Locating the biaxial strain in the (001) plane that yields a desired mean nearest-neighbour distance for Hf3CN2 (C2/m)

For Hf3CN2 (C2/m), we vary the biaxial strain in the (001) plane until the mean nearest-neighbour distance matches 2.233 Å to within 0.002 Å, calculated with PET-MAD-S 1.6 in UPET 0.3.1. Calculations are available only at -3, -2, -1 and 0 %.

We start at 0 % and obtain 2.262 Å. The value obtained so far is too high. It is known that stretching a crystal usually moves its atoms apart, so the search moves to -1 % and obtains 2.250 Å. From a straight line through the last two runs, the target lies near -2.4 %. Running at the nearest setting, -2 %, yields 2.233 Å. No further adjustment is required, as this result meets the tolerance.